### Picking out a crystal of wanted density of states near the Fermi level from crystals of space group I4/m

Which of 9 crystals of space group I4/m has a density of states near the Fermi level of 0.10 states/eV per atom, within 0.01 states/eV per atom? We calculate the density of states near the Fermi level one candidate at a time with optB88-vdW in VASP. Prior to these calculations, each structure was relaxed using PBEsol.

For guidance, the known mean atomic mass of every candidate is listed here.

| candidate | mean atomic mass (u) |
|---|---|
| Sr2ZrRuO6 | 46.4 |
| Sr2HfTaO6 | 63.1 |
| Li4RhH4 | 15.0 |
| Li4BiH4 | 26.8 |
| Li4GaH4 | 11.3 |
| Li4InH4 | 16.3 |
| Sr2RuSnO6 | 49.1 |
| Sr2TiNbO6 | 41.2 |
| Sr2HfRuO6 | 55.1 |

Earlier results for crystals of space group I4/m show that those with a higher mean atomic mass mostly have a higher density of states near the Fermi level. This guides the choice of candidates.

1. First up is Li4BiH4: 0.20 states/eV per atom.
2. Above target, so we choose a lower mean atomic mass. Li4GaH4 (11.3 u) gives 0.09 states/eV per atom.

With this result, the crystal that was looked for is found after two runs.